Using PBE+D3(BJ) in Quantum ESPRESSO, we calculate the shear modulus of 13 crystals of three elements one by one until one reaches 44.77 GPa, within 2.00 GPa.

The following table collects the volume per atom of the candidates from earlier calculations.

| candidate | structure | volume per atom (Å³) |
|---|---|---|
| Ca2LiTl | Heusler | 27.3 |
| Ge2CO2 | I-4m2 | 12.2 |
| SnPbI6 | R3 | 40.8 |
| InAgCl4 | C2/m | 25.1 |
| SbAsI6 | R3 | 38.3 |
| BiBrO | P4/nmm | 20.9 |
| CdSnBr6 | R3 | 31.2 |
| AlOF | Pmmn | 10.2 |
| Ca2LiIn | Heusler | 27.4 |
| Mg2CdCl6 | P-31m | 23.2 |
| TlSbO2 | P4mm | 18.7 |
| Au2BrCl | I-4m2 | 26.2 |
| LiInO2 | P4/nmm | 11.5 |

For crystals of three elements, previous results suggest a simple guide: where the volume per atom is larger, the shear modulus is mostly lower. The candidates are picked with this in mind.

The search starts with TlSbO2, which gives 25.26 GPa. That is too low, so the next candidate has a smaller volume per atom: LiInO2, with 11.5 Å³. It gives 45.16 GPa. This is close enough to 44.77 GPa, so this crystal is the answer to the search.